Among 10 crystals of space group R3m, the one with a volume per atom of 14.33 Å³, within 0.50 Å³, was sought. The volume per atom was calculated for one candidate at a time at the MACE-MPA-0 level with MACE 0.3.16.

The table below summarizes the mean atomic mass of the candidates, which was known prior to the search.

```
candidate     mean atomic mass (u)
Co2NiRuSi8                      42
ZnHgSeS                         94
Mg2SeSO2                        32
Pb4TeSeS2                      137
HfTiC                           79
Zr2NiPtSn2                     112
Co2PdRu2Si10                    47
Si6GeSnC6                       31
Li4In2CoCu                      47
In4AsP2N                        76
```

Among crystals of space group R3m, a higher mean atomic mass has been found in earlier results to go mostly with a larger volume per atom, and the selection was guided accordingly. Initially, ZnHgSeS was calculated, and its volume per atom was found to be 25.34 Å³. This result is too high, so a crystal with a lower mean atomic mass was chosen next: Si6GeSnC6, whose mean atomic mass is 31 u. It gave 12.42 Å³. A straight line through the last two results put the target at a mean atomic mass of about 40 u. Of the candidates left, Co2NiRuSi8 came nearest, at 42 u, and gave 13.61 Å³. Since the value fell short of the target, Co2PdRu2Si10, with a higher mean atomic mass of 47 u, was calculated next, yielding 14.48 Å³. Agreement within the tolerance was thereby obtained, and the search among the crystals was ended after four runs.